The volume per atom of crystals of space group R3m: looking for a target value

Which of 11 crystals of space group R3m has a volume per atom of 32.3 Å³, within 0.8 Å³? To find out, the volume per atom was calculated for one candidate after another with PET-OMat-S in UPET.

The table below gives the mean atomic mass of every candidate, which was known beforehand.

| candidate | mean atomic mass (u) |
|---|---|
| Hf2Si3C5 | 50.13 |
| TiC | 29.94 |
| MgHgPb3Te5 | 148.45 |
| Ga4InAs2P3 | 63.65 |
| LuFeCoO4 | 50.53 |
| LiScS2 | 29.00 |
| Zr2Ti2CN3 | 41.53 |
| ZnBiAsSe | 107.06 |
| GaAg3Au3Sb | 138.25 |
| CuSbSe2 | 85.81 |
| Y3ZnTlAs3P | 88.02 |

In earlier results for crystals of space group R3m, the mean atomic mass and the volume per atom mostly rise together, with a higher mean atomic mass going with a larger volume per atom, and this guided the choice.

For the first candidate, CuSbSe2, the volume per atom is 26.6 Å³.

Since the result is too low, I moved to ZnBiAsSe, whose mean atomic mass is higher at 107.06 u, and this gives 30.7 Å³.

The result falls short of the target, so GaAg3Au3Sb was chosen for its higher mean atomic mass (138.25 u). It gives 19.0 Å³.

The rule of thumb does not work for GaAg3Au3Sb, whose result moved away from the target. The mean atomic mass is evidently not the whole story, and the search goes on. Since the result is too low, I moved to MgHgPb3Te5, whose mean atomic mass is higher at 148.45 u, and this gives 32.4 Å³.

This is close enough to 32.3 Å³ to meet the tolerance, so this crystal is the one that was wanted.